# Adjusting the pressure to set the volume per atom of Bi5Sb3 (R3m)

Let us ask at what pressure the volume per atom of Bi5Sb3 (R3m) equals 31.3 Å³, allowing a tolerance of 0.2 Å³. The answer comes from calculations with r2SCAN, made in VASP. We are restricted to the settings 0, 1.5, 3 and 4.5 GPa, since these are the only ones for which calculations can be run.

Starting at 1.5 GPa, we find 33.4 Å³. The value so far is too high. Since pressure lowers the volume per atom, the next setting lies on the side that corrects this, and it is 4.5 GPa. It gives 31.4 Å³. This lies within the tolerance of the target, so the search ends after two runs.